Problem: at which biaxial strain in the (001) plane does the volume per atom of NiPd2PtSi4 (Pm) reach 14.48 Å³, within 0.02 Å³? We answer this with calculations using MACE-MPA-0 in MACE 0.3.16. The calculations are limited to the settings -1.5, -0.75, 0, +0.75 and +1.5 %.

A first calculation at 0 % yields 14.25 Å³. The value so far is too low. We know that stretching a crystal usually gives it more volume. This tells us which side to search. The next setting is +0.75 %, and it gives 14.36 Å³. We draw a straight line through the last two results. It meets the target near +1.57 %. We run at +1.5 %, the closest setting, and get 14.47 Å³. The value matches the target within the tolerance. The search is complete after three runs.

The table below lists all runs described above. They appear in the order in which they were made.

```
strain (%)  volume per atom (Å³)
0                          14.25
0.75                       14.36
1.5                        14.47
```